The task was to set the biaxial strain in the (001) plane so that ScAs (rock salt) had a strain normal to the plane of -0.299 %, within 0.070 %. Calculations with PBE in VASP answered it. The answer had to come from runs at -2, -1, +1 and +2 %. Those were the only settings allowed.

The first run was at -1 %. It gave 0.344 %. We had a value that was too high. The physics was clear: a crystal that is stretched in a plane usually gets thinner across it. So +1 % came next. Its result was -0.334 %. This lay within the tolerance of the target, so we stopped.